We want the biaxial strain in its plane at which AlPd4RuI2 (single layer) has a film height of 7.61 Å. A deviation of up to 0.01 Å is acceptable. The calculations use PBE in Quantum ESPRESSO 7.5. Runs are available only at 0, +1, +2 and +3 %.

The starting point is 0 %. There the value is 7.70 Å.

The first run used an extreme setting. Its value is too high. Only settings on one side remain. The next run uses +1 %. It gives 7.61 Å. The result is close enough to 7.61 Å. The search is complete after two runs.